Search for a target maximum zone-centre phonon frequency without LO shift among crystals that contain zirconium

We looked for a maximum zone-centre phonon frequency without LO shift of 787.0 cm⁻¹, within 30.0 cm⁻¹, among 16 crystals that contain zirconium. One candidate at a time was calculated with MACE-MPA-0 in MACE. The mean atomic mass of each candidate is already known and is listed below.

```
candidate,structure,mean atomic mass (u)
Na2ZrAlBO6,R3m,24.6
Sr2ZrRuO6,P4/mmm,46.4
ZrHfSi2O8,I-4m2,37.8
ZrTiSi2,Pmm2,48.8
Zr4TiO10,I4/mmm,38.2
KLaZrO4,P4/nmm,47.6
ZrZn4Sb2P2,P4/mmm,73.1
ZrTiSi2Ge2,C2,56.8
ZrB,rock salt,51.0
Zr2HfNb2N5,R3m,61.7
ZrVN2,R-3m,42.5
ZrNiSi2,Pmc2_1,51.5
BaCaZr2O6,Fm-3m,45.6
ZrNbSnO6,P3m1,44.3
ZrTiGe2O6,P4mm,38.0
Ba2ZrRuO6,C2/m,56.3
```

For crystals that contain zirconium, earlier results indicate that the maximum zone-centre phonon frequency without LO shift is mostly lower where the mean atomic mass is higher. The choice of candidates follows this trend.

We started with Ba2ZrRuO6, which gave 632.5 cm⁻¹. Since the value was below the target, we chose a crystal with a lower mean atomic mass. The choice was ZrTiSi2, at 48.8 u, which gave 341.6 cm⁻¹. With ZrTiSi2, the result moved away from the target. This shows that the mean atomic mass is not the whole story. Since the value was below the target, we chose a crystal with a lower mean atomic mass. The choice was Na2ZrAlBO6, at 24.6 u, which gave 1099.0 cm⁻¹. A straight line through the last two results puts the target at a mean atomic mass of about 34.6 u. Of the remaining candidates, ZrHfSi2O8 comes nearest, at 37.8 u, and it gave 959.5 cm⁻¹. Since the value was above the target, we chose a crystal with a higher mean atomic mass. The choice was BaCaZr2O6, at 45.6 u, which gave 796.5 cm⁻¹. It is therefore the crystal that was looked for. The search required five runs.